Which biaxial strain in the (10-10) plane brings the volume per atom of Si7Ge3Sn4 (R3m) to its target value

Our aim was to locate the biaxial strain in the (10-10) plane at which Si7Ge3Sn4 (R3m) has a volume per atom of 24.947 Å³, allowing a deviation of 0.050 Å³, and we did this through a series of PBEsol calculations in the unnamed code. The calculations could only be carried out at 0, +1, +2 and +3 %, so the answer has to be read from these settings.

We began at +1 % and obtained 24.604 Å³.

Since stretching a crystal usually gives it more volume, and the value found so far was too low, the search shifted to +2 %, where the result was 24.922 Å³.

This lies within the tolerance, so the search ended here after two runs.